Which of 13 crystals of space group R3m has a minimum direct gap of 5.5 eV, within 0.2 eV? We calculated the minimum direct gap with r2SCAN in the unnamed code, one candidate at a time.

The following table gives the mean nearest-neighbour distance of the candidates, taken from earlier calculations.

\begin{tabular}{lr}
\hline
candidate & mean nearest-neighbour distance (Å) \\
\hline
KNbO3 & 2.06 \\
AlGaIn2As4 & 2.50 \\
Ti2Pt2SiGe & 2.54 \\
AlGaIn2N4 & 1.97 \\
InHgPSe & 2.54 \\
AlGaIn2P4 & 2.41 \\
GaBP2 & 2.08 \\
Al5SbAsP3 & 2.41 \\
LiHO & 1.29 \\
ZnSnSbAs & 2.60 \\
BaMgTi2O6 & 1.96 \\
AlN & 1.89 \\
Al3Ga2As5 & 2.46 \\
\hline
\end{tabular}

The choice of candidates was guided by earlier results for crystals of space group R3m, in which a larger mean nearest-neighbour distance mostly goes with a smaller minimum direct gap.

The calculation for InHgPSe, taken first, gives 0.2 eV.

The value lies below the target. The next candidate, LiHO, has a smaller mean nearest-neighbour distance of 1.29 Å and gives 5.6 eV.

As this value matches the target within the tolerance, the search ends with this crystal, after two runs in total.